Calculations with PBE, run in the unnamed plane-wave code, can tell us at which biaxial strain in the (0001) plane the density of states near the Fermi level of IrMo (R-3m) comes to 0.87 states/eV per atom, within a tolerance of 0.01 states/eV per atom. It helps to keep in mind that the calculations cover just 0, +1.5, +3 and +4.5 %, and nothing beyond these settings.

A first calculation at 0 % yields 0.82 states/eV per atom. The first run already used a setting at one end of the available range, and its result came out too low. That leaves only settings on one side to try, so the next run uses +3 %. It gives 0.87 states/eV per atom. The value now falls within the accepted range around the target, so the search is complete after two runs.